# Solution sheet: biaxial strain in its plane and the ionisation energy of MgCdCl4 (single layer)

For MgCdCl4 (single layer), the ionisation energy should be 8.831 eV, within 0.004 eV. Which biaxial strain in its plane gives this? HSE06@PBE calculations in GPAW 26.7.0 are used to find out. The structures come from an earlier relaxation with PBEsol. The choice of setting is limited to -0.75, 0, +0.75 and +1.5 %.

The calculation at 0 % comes first. It gives 8.862 eV. Too high, and one run gives no direction. A second run follows at +0.75 %. It gives 8.891 eV. Draw a straight line through the last two results. It meets the target near -0.80 %. So the next run is at -0.75 %, which gives 8.831 eV. The result is close enough to 8.831 eV. The search ends after three runs.